## FeCo (CsCl type): surface energy against thickness of a film with (110) faces

The target is a surface energy of 2.434 J/m² for FeCo (CsCl type), within 0.002 J/m². The setting to vary is the thickness of a film with (110) faces. Each run uses MACE-MPA-0 in MACE 0.3.16. We can run the calculation at 4, 5.9, 7.9 and 9.9 Å only.

First run: 7.9 Å. Result: 2.429 J/m².

This is too low. One run does not show which way to go. So a second run is made at 9.9 Å. It gives 2.434 J/m². This meets the target 2.434 J/m². No further runs are needed.